Search over biaxial strain in the (11-20) plane for a chosen volume per atom of Ga3InP4 (R3m)

This entry records a search over biaxial strain in the (11-20) plane for Ga3InP4 (R3m). The target is a volume per atom of 21.42 Å³, within 0.04 Å³, and each run is a PET-OMAD-S calculation in UPET. The available runs cover 0, +0.8, +1.6 and +2.4 % and nothing in between.

I start at +1.6 % and get 21.89 Å³. With the value too high, I used what is known from physics: stretching a crystal usually gives it more volume. That pointed me to +0.8 %, and the run gave 21.64 Å³. The linear estimate from the last two points is +0.10 %. I take 0 % as the nearest available setting. It gives 21.41 Å³. That is within the tolerance, so I ended the search here after three runs.